**Which of the crystals of space group P-3m1 that contain silicon has the wanted formation energy**

Which of the 14 crystals of space group P-3m1 that contain silicon has a formation energy of 0.1727 eV/atom, within 0.0400 eV/atom? We calculate the formation energy of one candidate after another with LDA in VASP.

For reference, the table lists the volume per atom of each candidate, taken from earlier calculations.

```
candidate   volume per atom (Å³)
Ta3SiGe2                    16.9
Co2PdSi6                    13.3
Pt3Si2                      15.6
Ir3Si2                      13.9
Ti5TaSi2C4                  11.7
SiSnS4                      45.7
Tl2PdSi2                    21.0
Al2PdSi2                    16.6
NiIr2Si6                    14.4
Ru3Si2                      13.5
Co2NiSi6                    12.4
SnSiO4                      21.6
ZnHgPt2Si4                  17.3
NiRu2Si6                    14.0
```

Within crystals of space group P-3m1 that contain silicon, those with a larger volume per atom have in earlier results mostly shown a higher formation energy, so the volume per atom serves as a guide when choosing among the candidates.

Al2PdSi2 is calculated first, and its formation energy is -0.0985 eV/atom. Since the result is below the target, we turn to a crystal with a larger volume per atom, namely Tl2PdSi2 (21.0 Å³). It gives 0.1508 eV/atom. This is the crystal we were looking for, so the search ends here after two runs.